The task: find the biaxial strain in the (0001) plane at which InSe (P6_3/mmc) has a density of 5.68 g/cm³, to within 0.02 g/cm³. Each run is a PBE+D3(BJ) calculation in the unnamed plane-wave code. Only the settings -4.5, -3, -1.5 and 0 % are available for runs.

The search begins at -1.5 %, which gives 5.57 g/cm³. Because stretching a crystal usually lowers its density, a value that is too low points to -3 %. That run gives 5.69 g/cm³. That is close enough to 5.68 g/cm³, so we stop.